# Picking out one of the point defects in crystals that contain mercury by its change in volume per atom

Which of 12 point defects in crystals that contain mercury has a change in volume per atom of -2.110 %, within 0.200 %? We calculate the change in volume per atom with PBEsol in VASP 6.6.1, one candidate at a time. The next table collects the distance to the site's neighbours for each candidate, as found in earlier calculations.

```
candidate    crystal structure                                                               defect  mean distance to neighbours (Å)
MgHgSe2                    R3m                                           Te-doped, cell of 28 atoms                            2.769
Hg2SeS                    P3m1                                           Br-doped, cell of 36 atoms                            2.944
MgHgTeSe                  Pmm2                                                              12.5% P                            2.468
CdHg3Se4                 P-42m  Ga-doped, −0.5% biaxial strain in the (001) plane, cell of 32 atoms                            2.460
CdHg2S3                   P3m1                                           Sb-doped, cell of 24 atoms                            2.658
Cd5HgS6                     Pm                                           Al-doped, cell of 24 atoms                            2.303
ZnCd2Hg2Te5                R3m                                           Sb-doped, cell of 30 atoms                            2.988
In2HgS4               I4_1/amd                                           Sn-doped, cell of 28 atoms                            2.638
HgCdSe2                 Pmn2_1                                                             12.5% Bi                            2.812
HgPtSn            half-Heusler                                           Zn-doped, cell of 24 atoms                            2.784
Hg4Te3S                  P-43m                                           As-doped, cell of 32 atoms                            2.570
Cu2HgSnS4                I-42m                                           Al-doped, cell of 32 atoms                            2.278
```

Earlier results for point defects in crystals that contain mercury show that those with a larger distance to the site's neighbours mostly have a larger change in volume per atom. We use this to guide the choice. The first candidate is Al-doped Cd5HgS6. It gives -0.725 %. We need a lower value, so we choose Al-doped Cu2HgSnS4, with a smaller distance to the site's neighbours of 2.278 Å. Its result is -1.976 %. So this is the crystal we want. The search takes two runs in total.